This search aims to find the isotropic strain at which ZnSe (zinc blende) attains a shortest interatomic distance of 2.473 Å, to within 0.005 Å, using PBE calculations in the unnamed code. Runs were possible at -0.49, 0, +0.87 and +3.34 % and at no other settings, which limits the question to these points.

A first calculation at +0.87 % gives 2.504 Å. The value so far was too high. Because stretching the lattice lengthens the bonds, the next run used -0.49 %, which gave 2.470 Å. That is close enough to the target of 2.473 Å, and the search is complete after two runs.